Exercise: setting the in-plane stress of GaCuO2 (Cmc2_1) by changing the biaxial strain in the (001) plane

In this exercise, we look for the biaxial strain in the (001) plane at which GaCuO2 (Cmc2_1) has an in-plane stress of -1.73 GPa, to within 0.20 GPa. The calculations use rev-vdW-DF2 in VASP. In this exercise, calculations are limited to -1.5, -0.75, +0.75 and +1.5 %.

We start at +1.5 % and get 2.01 GPa. So far the value is too high. Since more stretching needs more tensile stress, the next run uses -0.75 %, which gives -0.97 GPa. The linear estimate from the last two runs is about -1.32 %. Of the available settings, -1.5 % is nearest. It gives -1.73 GPa. The result is within the tolerance, and the search is finished after three runs.